### Finding a crystal with the wanted band gap among films with (100) faces that contain selenium

Which of 10 films with (100) faces that contain selenium has a band gap of 1.04 eV, within 0.04 eV? We calculate the band gap one candidate at a time with PBEsol in SIESTA. Earlier calculations give the mean nearest-neighbour distance of each candidate, listed below.

| candidate | crystal structure | film | mean nearest-neighbour distance (Å) |
|---|---|---|---|
| SnPbSe2(100) | P4/nmm | 8.7 Å | 2.8398 |
| Cr2SeO3(100) | – | 9 Å, Se at the surface | 1.9274 |
| Hf2Ti2SeO7(100) | – | 12 Å, Se at the surface | 1.9572 |
| KNi2Se2(100) | I4/mmm | 5.8 Å | 2.4695 |
| Pb5Te2Se3(100) | C2/m | 12.7 Å | 2.9359 |
| NiPt2Te2Se(100) | – | 8 Å, Se at the surface | 2.4941 |
| Ge3Sn3Se2O10(100) | – | 10 Å, Se at the surface | 2.0294 |
| ZrHfSe4(100) | I-4m2 | 7.9 Å | 2.5506 |
| Cd2TeSe(100) | P4/nmm | 8.3 Å | 2.6530 |
| Si2SeO3(100) | – | 8 Å, Se at the surface | 1.8802 |

For films with (100) faces that contain selenium, earlier calculations suggest that the mean nearest-neighbour distance and the band gap tend to rise together: a larger mean nearest-neighbour distance mostly means a larger band gap. That guides which candidate to try.

The search begins with SnPbSe2(100). Its band gap is 0.78 eV. Below the target. Pb5Te2Se3(100) has a larger mean nearest-neighbour distance, 2.9359 Å, and gives 1.01 eV. So this is the one, and no further candidates need checking.